We look for an elastic constant C12 of 57 GPa, within 1 GPa, among 14 crystals that contain tellurium. The elastic constant C12 is calculated with Stillinger-Weber in LAMMPS, one candidate at a time.

Here is the volume per atom of each candidate, as found in earlier calculations.

| candidate | structure | volume per atom (Å³) |
|---|---|---|
| Hg3Te2Se | P3m1 | 31.8 |
| Zn5TeS4 | I-4m2 | 21.7 |
| Zn2TeSe | I-42d | 25.6 |
| Zn5Te2S3 | R3m | 23.3 |
| Zn5HgTeS5 | P3m1 | 21.9 |
| Hg4Te3Se | R3m | 32.2 |
| Cd4TeSeS2 | P3m1 | 27.6 |
| Zn4HgTe5 | I-4 | 29.4 |
| ZnTe | R3m | 28.4 |
| Zn2TeSe | P-4m2 | 25.6 |
| Cd5TeSe4 | I-4m2 | 28.9 |
| Cd2TeS | P-4m2 | 29.1 |
| Hg6TeSe4S | P3m1 | 28.4 |
| ZnTe | zinc blende | 28.4 |

To choose, we use what earlier results show for crystals that contain tellurium. Those with a larger volume per atom mostly have a lower elastic constant C12.

1. First candidate: Cd2TeS. Its elastic constant C12 is 27 GPa.
2. We are below the target. So we look for a smaller volume per atom. Zn5Te2S3, at 23.3 Å³, gives 95 GPa.
3. That is too high. So next we pick a crystal with a larger volume per atom: Cd5TeSe4, at 28.9 Å³. It gives 26 GPa.
4. The result is too low. We move to a smaller volume per atom and take Zn2TeSe (I-42d) (25.6 Å³). It gives 57 GPa.

It meets the target within the tolerance. We have found our crystal.